For SrGaGeH (P3m1), the density depends on the share of Ge replaced by Si. The search seeks a density of 4.9 g/cm³, within 0.1 g/cm³. The calculations use VASP with PBEsol. Runs can be made at 0, 33.3, 66.7 and 100 % only.

A first calculation at 100 % yields 4.3 g/cm³. A result that is too low at an extreme setting leaves settings on one side only. The search therefore continued with 66.7 %. This run gave 4.6 g/cm³. The last two runs define a straight line. It meets the target at about 33 %. The next run is at 33.3 %, the nearest setting. The result is 4.9 g/cm³. The result lies within the tolerance. No further runs were needed.